The task is to find, among 13 crystals of space group R3 that contain arsenic, a crystal with a maximum atomic spin moment of 6.6 μB to within 0.2 μB. Each candidate is calculated in turn with PBE+U in VASP.

Values of the volume per atom from earlier calculations are available for all candidates and appear in the table that follows.

| candidate | volume per atom (Å³) |
|---|---|
| InCo2AsO6 | 10.92 |
| GaFe2AsO6 | 10.99 |
| Ni3AsO4F3 | 14.96 |
| Co3AsO4F3 | 16.48 |
| Mn3AsO4F3 | 19.39 |
| Gd14Sn3As12 | 25.35 |
| Eu14Ga3As9P3 | 27.78 |
| Sr11Gd3In3As12 | 28.91 |
| CsMnAs3O9 | 19.96 |
| KFeAs3O9 | 18.13 |
| Fe3AsO4F3 | 17.51 |
| MnFe2AsO6 | 10.83 |
| Sr11Eu3Sn3As12 | 30.11 |

For crystals of space group R3 that contain arsenic, earlier results indicate that the maximum atomic spin moment is mostly larger where the volume per atom is larger, and the search made use of this. The search starts with CsMnAs3O9, for which the maximum atomic spin moment is 4.6 μB. The value falls short of the target, so the next candidate has a larger volume per atom. This is Eu14Ga3As9P3, with 27.78 Å³, and it gives 6.7 μB. The search thus ends with this crystal as the one that was sought.